The density of Ga2CuAgSe4 (I-4) as a function of pressure: work so far

We want to find the pressure at which the density of Ga2CuAgSe4 (I-4) comes to 5.87 g/cm³, to within 0.02 g/cm³, using PBEsol calculations in GPAW 26.7.0. The available settings are 0, 1.5, 3 and 6 GPa, and any answer must come from this list.

At 0 GPa, the starting point, the result is 5.64 g/cm³. Our current value was too low. Physics helps here: pressure raises the density. That fixes the side of the next setting, 3 GPa, and the run there gave 5.88 g/cm³. The value is within the tolerance, and we stopped the search at this point, after two runs in total. For exactly 5.87 g/cm³, interpolation between the runs gives a setting of about 2.88 GPa.